I looked for a crystal with a density of states near the Fermi level of 0.37 states/eV per atom, within 0.03 states/eV per atom, among 12 films that contain platinum, working through them one at a time with PBE in CP2K. The following table gives the mean nearest-neighbour distance of all the candidates, as found in earlier calculations.

| candidate | crystal structure | film | mean nearest-neighbour distance (Å) |
|---|---|---|---|
| Ti2Al7Pt6(10-10) | – | 11 Å, Ti at the surface | 2.499 |
| PtGe2(100) | Pnnm | 14.6 Å | 2.508 |
| PtMo(100) | Pmma | 9.0 Å | 2.684 |
| VPt2(001) | Immm | 12.6 Å | 2.706 |
| Pt2Mo(001) | Immm | 4.2 Å | 2.771 |
| LaPtGe(110) | I4_1md | 6.1 Å | 2.657 |
| CoPtSi2(001) | P2_1 | 14.1 Å | 2.362 |
| PdPtGe2(100) | Pmn2_1 | 9.1 Å | 2.503 |
| Ni4PtSi5(001) | – | 11 Å, Pt at the surface | 2.370 |
| NiPtGe2(100) | Pmn2_1 | 5.5 Å | 2.417 |
| PtSi(001) | Pnma | 15.0 Å | 2.426 |
| TiPt(100) | – | 9 Å, Pt at the surface | 2.680 |

Since earlier results for films that contain platinum show that a larger mean nearest-neighbour distance mostly comes with a higher density of states near the Fermi level, I let this guide the choice.

I started with VPt2(001), whose density of states near the Fermi level came out at 1.17 states/eV per atom. This was too high, which called for a smaller mean nearest-neighbour distance. I chose Ti2Al7Pt6(10-10) at 2.499 Å, and the result was 0.55 states/eV per atom. A straight line through the last two results puts the target at a mean nearest-neighbour distance of about 2.439 Å. Of the crystals left, PtSi(001) comes nearest, at 2.426 Å, and it gave 0.35 states/eV per atom. That matches 0.37 states/eV per atom, so this crystal is the one the search was after.